Among 13 crystals that contain bromine, the aim was to find one with a transverse speed of sound of 2.33 km/s within 0.07 km/s. The transverse speed of sound was calculated for one candidate at a time with MACE-MPA-0 in MACE.

For all candidates, the mean atomic mass had been determined previously. The values are listed below.

| candidate | structure | mean atomic mass (u) |
|---|---|---|
| KScPBr | R3m | 49 |
| K6BrCl5 | P2/m | 41 |
| CsSnI2Br | P4/mmm | 117 |
| Na3BrCl2 | P-6m2 | 37 |
| Ta4PBr | P4mm | 139 |
| LiBr | rock salt | 43 |
| InSb2BrO4 | P4/mmm | 63 |
| NaSr2BrO6 | Fm-3m | 37 |
| YCdBrO2 | P2_1/m | 63 |
| KBa2BrO6 | Fm-3m | 49 |
| Li6BrClO2 | P4/mmm | 19 |
| Ag3I2Br | P-3m1 | 110 |
| Ta4CBr | P4mm | 136 |

The choice was guided by earlier results for crystals that contain bromine, in which a higher mean atomic mass mostly went with a lower transverse speed of sound.

The first candidate was Ta4CBr, for which the transverse speed of sound came out as 1.86 km/s. The next candidate, Ag3I2Br, was chosen for its lower mean atomic mass of 110 u, because the previous value was too low. It gave 1.15 km/s. The result for Ag3I2Br moved away from the target, against the rule of thumb, so the mean atomic mass did not determine the outcome by itself. The search continued. Since the value fell short of the target, the next candidate had a lower mean atomic mass. This was KScPBr (49 u), which gave 2.51 km/s. The result was too high, so a crystal with a higher mean atomic mass was chosen next: InSb2BrO4, with a mean atomic mass of 63 u. It gave 2.32 km/s. With this result, the crystal that was looked for had been found.